## HfZn2SnO6 (P2_1/c) and biaxial strain in the (010) plane: a step-by-step search for a wanted strain normal to the plane

The task is to find the biaxial strain in the (010) plane at which HfZn2SnO6 (P2_1/c) has a strain normal to the plane of -1.1 %, give or take 0.2 %. We use MACE-MPA-0 in MACE and try one setting after another. Only -3, -1.5, +1.5 and +3 % are available as settings for the runs, and any answer must be chosen from among them.

To get started, we calculate at +3 % and obtain -2.3 %. With a value that is too low, we can use what physics tells us to pick the next setting. In this case a crystal that is stretched in a plane usually gets thinner across it, which points toward +1.5 %, and that setting gives -1.1 %. That result is close enough to the target, -1.1 %, and the search ends after two runs.